We ask at which biaxial strain in the (001) plane the maximum zone-centre phonon frequency without LO shift of Si3Ge (Pmn2_1) reaches 515 cm⁻¹, within 1 cm⁻¹, and answer with Tersoff calculations in LAMMPS 22 Jul 2025. Here the calculation accepts only a few settings, namely -1.5, -0.75, 0, +0.75 and +1.5 %.

The first run, at +0.75 %, gives 520 cm⁻¹.
That is too high, and one run does not show which way to go, so we try 0 %. It gives 524 cm⁻¹.
A straight line through the last two runs reaches the target at about +1.69 %. The nearest available setting is +1.5 %, which gives 515 cm⁻¹.
With this value inside the tolerance, the search is complete after three runs.